How the band gap of TlBr (CsCl type) depends on isotropic strain: status of the search

My target is a band gap of 1.72 eV for TlBr (CsCl type), with a tolerance of 0.02 eV. I vary the isotropic strain and calculate each setting with PBEsol in the unnamed code. I can only run calculations at the following settings: -3, -2.5, -2, -1.5, -1, -0.5, 0, +0.5, +1, +1.5, +2 and +3 %.

At 0 % I get 1.59 eV. The value is too low so far. With only one point the direction is unknown, so next I calculated at -2.5 % and got 1.35 eV.

On a linear estimate through the last two runs, the target lies at about +1.35 %. I used +1.5 %, the nearest available, and obtained 1.72 eV. That is close enough to the target of 1.72 eV, and the search ends here.